The aim is to identify, among 11 crystals that contain silicon, one with an effective hole mass of 3.20 mₑ within 0.10 mₑ. The candidates are calculated one after the other with HISS in the unnamed plane-wave code. The table below lists the band gap of the candidates, as obtained in earlier calculations.

| candidate | structure | band gap (eV) |
|---|---|---|
| Cu2HgSiSe2S2 | Fmm2 | 1.91 |
| MgAg2SiSe4 | I-42m | 2.28 |
| Cu2HgSiSe4 | I-42m | 1.51 |
| HfZn2SiO6 | R3 | 6.56 |
| MgCu2SiSe4 | I-42m | 2.62 |
| SiPb2O4 | I4/mmm | 2.56 |
| MgBeSi2As4 | I-4 | 2.06 |
| Cu2HgSiS4 | I-42m | 2.25 |
| MgCuAgSiSe4 | I-4 | 2.40 |
| SiGeSn2O8 | I-4m2 | 5.17 |
| Zn2SiSnO6 | R3 | 5.46 |

Among crystals that contain silicon, earlier results indicate that the effective hole mass is mostly larger where the band gap is larger. The candidates are selected with this in mind.

For the first candidate, Zn2SiSnO6, the calculation gives 2.62 mₑ.

Since the value falls short of the target, a candidate with a larger band gap is chosen, namely HfZn2SiO6 (6.56 eV). The calculation yields 3.27 mₑ.

With 3.27 mₑ, HfZn2SiO6 meets the target of 3.20 mₑ, after two runs.